## Selection of a crystal with a prescribed band gap from crystals that contain aluminium

The question considered is which of 15 crystals that contain aluminium reaches a band gap of 0.99 eV, with a tolerance of 0.20 eV. The band gap is computed candidate by candidate, with PBEsol in Quantum ESPRESSO 7.5. Prior to these calculations, all structures had been relaxed using PBE.

For every candidate, the mean atomic mass is available in advance, as shown here.

```
candidate            mean atomic mass (u)
NaAlO2 (R-3m)                       20.49
BaSrAl8 (Cmmm)                      44.08
MnAl2Cu (P4/mmm)                    43.11
Al4NiRhIr2 (P4mm)                   81.75
Sc3Al4GaN8 (R-3m)                   26.54
Al2GaInN4 (Pm)                      36.82
AlIn2Sb2As (Imm2)                   95.84
Al3SbAsP (Imm2)                     51.43
BaHfAl2O6 (Imm2)                    46.58
Zr3Hf3Al6C10 (P3m1)                 49.60
AlAgMo2O8 (P2)                      37.90
Al5Co3Ru2 (P-6m2)                   51.38
YAlN2 (Ima2)                        35.98
Y4Sc2AlInN8 (Pm)                    43.71
Al2CuAg (R3m)                       56.34
```

Earlier results for crystals that contain aluminium show that those with a higher mean atomic mass mostly have a smaller band gap. This guides the choice of the next candidate.

The search starts with Sc3Al4GaN8, which gives 1.28 eV. As the result exceeds the target, the next candidate should have a higher mean atomic mass. Al2GaInN4, with 36.82 u, yields 1.52 eV. Contrary to the tendency assumed, Al2GaInN4 gives a result further from the target. Other factors besides the mean atomic mass evidently play a part. To bring the result down, a crystal with a higher mean atomic mass is chosen, namely Y4Sc2AlInN8 at 43.71 u, and it yields 0.58 eV. A linear estimate from the last two results places the target near a mean atomic mass of 40.70 u. The closest remaining candidate is MnAl2Cu, at 43.11 u, which yields 0.00 eV. For MnAl2Cu, the value departed from the target against expectation, which indicates that the mean atomic mass is not the only relevant factor. Since the result is below target, AlAgMo2O8 is chosen for its lower mean atomic mass of 37.90 u. It gives 1.02 eV. This crystal is the one that was sought, and the search ends here.